Using PBE in Quantum ESPRESSO, runs on WMoSi2Ge2 (C2/m) are made at several values of thickness of a film with (100) faces until the surface energy comes to 1.790 J/m², within 0.008 J/m². Only the settings 4, 8.1, 12.1 and 16.2 Å were available for the calculations.

At 16.2 Å, the result was 1.846 J/m². Because the first run was made at the extreme setting and its result was too high, the search can proceed in one direction only. The run at 8.1 Å followed and gave 1.793 J/m². The target is reached at 8.1 Å, with 1.793 J/m², after two runs.